Required share of Al replaced by Ga for a given density of Al3InO6 (R3)

This memo records a search for the share of Al replaced by Ga at which Al3InO6 (R3) reaches a density of 6.73 g/cm³, give or take 0.08 g/cm³. All runs use PBEsol in VASP 6.6.1. The settings open to me are 0, 33.3, 66.7 and 100 %. Nothing in between can be run.

My first setting was 0 %, which gives 5.11 g/cm³. I began at one end of the available settings. The value was too low, so the only settings left to try were on one side, and I continued with 33.3 %. It gave 5.65 g/cm³. The straight line through the last two results meets the target at about 100 %. At 100 %, the closest setting, the result is 6.69 g/cm³. That is close enough. The answer is 100 %, with 6.69 g/cm³, found in three runs.